Task: set the pressure so that the lattice parameter c of AlGaIn2P4 (R3m) is 39.16 Å, within 0.02 Å. Method: r2SCAN. Program: VASP. The available settings are 0, 1, 2 and 3 GPa. No other setting can be run.

At 0 GPa, the first run gives 39.47 Å. The value so far is too high. Since pressure usually shortens the lattice parameters, the next setting is 1 GPa. It gives 39.31 Å.

From the last two runs, a straight line puts the target at about 1.9 GPa. At 2 GPa, the closest setting, the run gives 39.16 Å. The result is close enough to the target. No further run is needed.